The pressure at which the melting point of RuGe (P2_13) reaches 1779.0 K, within 30.0 K, was determined by calculations with r2SCAN in VASP 6.6.1. A machine-learned potential gave a first melting point, which was then corrected to r2SCAN. No runs can be made at settings other than 0, 1.5, 3 and 6 GPa.

The search was started at 0 GPa, where 1506.1 K was obtained. Since the first run already used an extreme setting and its value came out too low, the search could only continue in one direction. The next run was made at 1.5 GPa, which gave 1656.2 K. A straight line through the last two results gives about 2.7 GPa for the target. The nearest available setting is 3 GPa, which gave 1695.0 K. By a linear estimate through the last two runs, about 6.2 GPa would be needed. At 6 GPa, the nearest setting available, 1843.2 K was obtained. The search ended without a suitable setting. The results for 3 GPa and 6 GPa, which are neighbours among the available settings, enclose the target of 1779.0 K, yet both lie outside the tolerance. 6 GPa comes closest, at 1843.2 K, and linear interpolation between the two gives about 4.7 GPa for the target.